## Finding the right biaxial strain in the (001) plane for a chosen volume per atom in ZrHf2TiSi4 (Pm)

At what biaxial strain in the (001) plane does the volume per atom of ZrHf2TiSi4 (Pm) reach 17.227 Å³, to within 0.040 Å³? Calculations with PBEsol in VASP 6.6.1 answer the question. Only certain settings are open to the calculations here, namely 0, +1.5, +3 and +4.5 %.

The opening run is made at +3 % and returns 16.919 Å³. So far the value is too low. Since stretching a crystal usually gives it more volume, the next setting to try is +4.5 %, which gives 17.208 Å³. Close enough to the target of 17.227 Å³, that result ends the search.